The band gap of crystals that contain magnesium and the search for a given value

I searched 8 crystals that contain magnesium for a band gap of 4.670 eV, allowing 0.100 eV. The calculations were made with evGW0@r2SCAN in VASP, one candidate after another. The calculations used crystal structures that had previously been relaxed with PBEsol.

The known values of mean atomic mass for the candidates are these:

| candidate | mean atomic mass (u) |
|---|---|
| Ca2MgS3 (Immm) | 33 |
| LiMgAs (half-Heusler) | 35 |
| Li4Mg4Bi3As (P-43m) | 69 |
| LiMgBi (half-Heusler) | 80 |
| MgZnCd2Te4 (Cm) | 103 |
| Ca2MgO3 (Immm) | 25 |
| Li4Mg4BiAs3 (P-43m) | 47 |
| Ca2MgSe3 (Immm) | 57 |

For crystals that contain magnesium, earlier results indicate that the band gap is mostly smaller where the mean atomic mass is higher. The choice of candidates followed this. The first candidate was Li4Mg4BiAs3, for which the band gap came out as 1.439 eV. Since this falls short of the target, I turned to a crystal with a lower mean atomic mass, namely Ca2MgO3 (25 u), and obtained 6.593 eV. From a linear estimate through the last two results, a mean atomic mass of about 33 u would be needed. The nearest candidate left was Ca2MgS3, at 33 u, giving 4.731 eV. This is the crystal I was looking for, so the search ends here.